Calculations with MACE-MPA-0 in MACE 0.3.16 were used to locate the share of Zn replaced by Hg at which the density of ZnS (wurtzite) came to 5.8 g/cm³, within 0.2 g/cm³. Only the settings 0, 25, 50, 75 and 100 % were available for the calculations.

The first run, at 100 %, gave 7.1 g/cm³.

An extreme setting was used first, and its result was too high. This left settings on one side only. Of these, 75 % was calculated next, with a result of 6.6 g/cm³.

A linear estimate based on the last two runs gave about 35 %, and the next calculation was made at the nearest setting, 25 %. It gave 5.0 g/cm³.

A straight line through the last two runs reached the target at about 50 %. The nearest available setting, 50 %, gave 5.9 g/cm³.

This met the target of 5.8 g/cm³ within the tolerance, completing the search after four runs.